# Finding a volume per atom match among crystals that contain lanthanum

Search across 12 crystals that contain lanthanum. Target volume per atom: 15.21 Å³ ± 0.60 Å³. Each candidate is run with PBE in VASP.

Candidates with their known mean atomic mass:

| candidate | mean atomic mass (u) |
|---|---|
| La4Fe3Sb8 (P-4m2) | 113 |
| LaFeO3 (R-3c) | 49 |
| La2Pd3IrSi4 (P4mm) | 90 |
| LaAlAu (P6_3/mmc) | 121 |
| LaGaHg (P-6m2) | 136 |
| NaSr2LaTi4O12 (P-42m) | 36 |
| LaTiFe2O6 (P3m1) | 39 |
| LaLu2FeO6 (Amm2) | 64 |
| La2Mn3Si2 (P2_1/c) | 71 |
| LaPt2B2C (I4/mmm) | 94 |
| La6CoHg22 (Fm-3m) | 183 |
| La3Ni3P7 (Amm2) | 62 |

The choice follows a trend seen before in crystals that contain lanthanum. A higher mean atomic mass there mostly means a larger volume per atom.

Run 1, La4Fe3Sb8: 26.66 Å³.

This is too high, so a crystal with a lower mean atomic mass comes next: NaSr2LaTi4O12, whose mean atomic mass is 36 u. It gives 12.02 Å³.

Linear estimate: mean atomic mass near 53 u. LaFeO3, at 49 u, is nearest among those left and gives 12.30 Å³.

Result too low. Next candidate La2Mn3Si2, mean atomic mass 71 u, higher than before. Result 20.27 Å³.

From a linear estimate, the target lies at a mean atomic mass of about 57 u. La3Ni3P7 has 62 u and yields 17.27 Å³.

After five runs, the search stops here. The trend in the results and the search rule place the wanted mean atomic mass between 49 u and 62 u, and no untried crystal has a value there. The nearest was La3Ni3P7's, at 17.27 Å³.